## Target minimum direct gap of SiCO4 (Cmmm) and the corresponding pressure

A minimum direct gap of 2.60 eV, within 0.02 eV, was sought for SiCO4 (Cmmm) by varying the pressure. All runs were performed with SCAN in VASP 6.6.1. The structures used had been relaxed beforehand with PBE+D3(BJ). Results can be obtained at 0, 2, 4 and 8 GPa, and at no other settings.

The first run, at 0 GPa, gave 2.91 eV. Since the first run, at the outermost setting, gave too high a value, only one direction was left open. Accordingly, 4 GPa was examined next, and 2.61 eV was obtained. The search was concluded at 4 GPa, where 2.61 eV meets the target, after two runs.